The minimum direct gap of AlGaIn2O6 (P-6m2) depends on the biaxial strain in the (0001) plane. The aim is a value of 2.074 eV, within 0.006 eV. The runs use PBEsol in VASP 6.6.1. Calculations are available only at -0.5, 0, +0.5 and +1 %.

The first run is at -0.5 %. It gives 2.146 eV. The first run used an extreme setting. Its value was too high. Only settings on one side remain. The next run uses +0.5 %. It gives 2.070 eV.

The result matches the target of 2.074 eV within the tolerance. No further run is needed. An exact value of 2.074 eV corresponds to about +0.447 %, by interpolation between the runs.